## Choosing the biaxial strain in the (11-20) plane for a target minimum direct gap in Si3N4 (P31c)

This section looks for the biaxial strain in the (11-20) plane that brings the minimum direct gap of Si3N4 (P31c) to 5.347 eV within 0.010 eV. Each run is an r2SCAN calculation in the unnamed code. All structures used here were first relaxed with PBEsol. The available settings are -1, -0.5, 0, +0.5 and +1 %. Nothing in between can be computed.

The first run, at -1 %, gives 5.254 eV. The first run, at the outermost setting, gave a value that is too low. With that, the search can only move in one direction. Next comes -0.5 %, with a result of 5.312 eV. Fitting a straight line to the last two points gives about -0.20 %. The closest setting we can use is 0 %, with a result of 5.367 eV. No available setting hits the target. The settings -0.5 % and 0 % are neighbours, and 5.347 eV falls between their results without either coming close enough. The best we have is 0 %, which gives 5.367 eV. Interpolating linearly between them, the target would be reached at about -0.18 %.